Which pressure brings the minimum direct gap of CsF (rock salt) to 7.540 eV, give or take 0.030 eV? The calculations below, done with HSE06@PBE in GPAW, settle it. All calculations start from structures already relaxed with r2SCAN. The available runs are at 0, 2, 4 and 6 GPa, and computing at any other setting was not possible.

A first run at 0 GPa yields 7.727 eV. With the first run at the end of the range already too high, the search could only move one way. Running 2 GPa gave 7.619 eV. The last two results, joined by a straight line, hit the target at roughly 3.5 GPa. So next is 4 GPa, giving 7.479 eV. Neither 2 GPa nor 4 GPa gets within tolerance, although 7.540 eV lies between their results and no setting sits between them. Best of the two is 4 GPa with 7.479 eV. Linear interpolation suggests the target corresponds to about 3.1 GPa.